## A search among crystals that contain lithium for a given density

Among 9 crystals that contain lithium, the target is a density of 1.93 g/cm³ to within 0.20 g/cm³. Calculations use MS2 in GPAW and treat one candidate at a time.

Known values of mean atomic mass for all candidates:

```
candidate,structure,mean atomic mass (u)
LiHfAlPd,F-43m,79.7
LiGaC,half-Heusler,29.6
LiIn2Ge,F-43m,77.3
LiAl2,fluorite,20.3
LiAl,Fd-3m,17.0
Na3LiH4,Pm-3m,10.0
Li2SnTe3,Imm2,85.9
LiMg2Au,Heusler,63.1
LiInSi,half-Heusler,49.9
```

Within crystals that contain lithium, earlier results link a higher mean atomic mass to a higher density in most cases. Candidates are chosen with this in mind.

The first candidate is Li2SnTe3, with a density of 4.43 g/cm³.

That is too high, so a crystal with a lower mean atomic mass comes next: LiInSi, with a mean atomic mass of 49.9 u. It gives 4.14 g/cm³.

Since the value is above the target, the next candidate has a lower mean atomic mass: LiAl2 at 20.3 u, giving 1.94 g/cm³.

This crystal fits the requirement within the tolerance, which completes the search after three runs.